# The formation energy of crystals that contain niobium: a targeted search

The question addressed here is which of 12 crystals that contain niobium reaches a formation energy of -1.32 eV/atom, allowing a deviation of 0.09 eV/atom. Candidates were calculated singly with PBEsol in VASP.

Earlier calculations provide the mean nearest-neighbour distance for every candidate, as given in the following table.

| candidate | structure | mean nearest-neighbour distance (Å) |
|---|---|---|
| HfTaNb2C2 | P3m1 | 2.194 |
| Ta2NbWO8 | P-1 | 2.000 |
| Nb2O5 | Cmmm | 1.929 |
| TaNbP2 | Imm2 | 2.513 |
| TaNb5N6 | P-6m2 | 2.214 |
| NbInSn2O6 | P4/mmm | 2.142 |
| ZrNb2SnO8 | I-42m | 2.066 |
| HfTiNbN3 | Cmmm | 2.170 |
| Nb3Ni4 | I4/mmm | 2.568 |
| NbRh6Mo | P-6m2 | 2.680 |
| Ta5NbRu6 | C2/m | 2.694 |
| NbNiSi2 | I-4m2 | 2.498 |

In earlier results for crystals that contain niobium, crystals with a larger mean nearest-neighbour distance have mostly shown a higher formation energy. This observation is used to choose among the candidates.

The search begins with Nb3Ni4, which gives -0.21 eV/atom.

To lower the result, a candidate with a smaller mean nearest-neighbour distance is needed. TaNb5N6, at 2.214 Å, gives -1.38 eV/atom.

This crystal meets the target within the tolerance and is the one sought.